Choosing among films with (110) faces that contain oxygen by ionisation energy

We search 11 films with (110) faces that contain oxygen for an ionisation energy of 3.3 eV, with a tolerance of 0.1 eV, calculating one candidate at a time with LDA in SIESTA 5.4.2. The crystal structures had been relaxed with PBEsol before these calculations were carried out. From previous calculations we already know the band gap of each candidate. These values are collected in the following table.

| candidate | crystal structure | film | band gap (eV) |
|---|---|---|---|
| HfSiO4(110) | I4_1/amd | 7.0 Å | 4.15 |
| RbAuO(110) | I4/mmm | 7.0 Å | 1.67 |
| Si2N2O(110) | Cmc2_1 | 18.8 Å | 3.73 |
| Y2Si2O7(110) | C2/m | 16.1 Å | 4.27 |
| MgV2O6(110) | C2/m | 9.8 Å | 2.43 |
| In2Si2O7(110) | C2/m | 10.4 Å | 2.09 |
| ZrHfO4(110) | I4_1/a | 7.1 Å | 3.43 |
| HfTiO4(110) | I4_1/amd | 7.1 Å | 3.00 |
| SiO2(110) | C222_1 | 8.7 Å | 5.24 |
| TaNO(110) | C2/m | 7.4 Å | 2.32 |
| SiGeO4(110) | C222_1 | 5.0 Å | 4.30 |

Among films with (110) faces that contain oxygen, a larger band gap has mostly gone with a higher ionisation energy in earlier results. This helps us decide which candidate to try. First, TaNO(110) is calculated, giving an ionisation energy of 6.6 eV. Since the value is too high, we try RbAuO(110), whose band gap is smaller at 1.67 eV. The result is 3.4 eV. The target of 3.3 eV is met within the tolerance, so this is the crystal we wanted.